The task in this exercise is to find the share of P replaced by Bi that brings the gap between filled and empty levels of Al2GaInP4 (P-4m2) to 1.48 eV, to within 0.07 eV, using WC as implemented in GPAW. Structural relaxation was not part of these runs: it had been done before with PBE. Calculations are available only at the following settings: 0, 6.25, 12.5 and 25 %.

At 25 %, the first result is 0.11 eV. Since the opening run sat at an end of the available settings and fell short of the target, the search can move in one direction only. The next candidate is 12.5 %, which yields 0.87 eV. Fitting a straight line to the last two results puts the target at roughly 2.5 %. Running at 0 %, the nearest setting, gives 1.50 eV. Here the result meets the target within the tolerance, and the search is complete after three runs.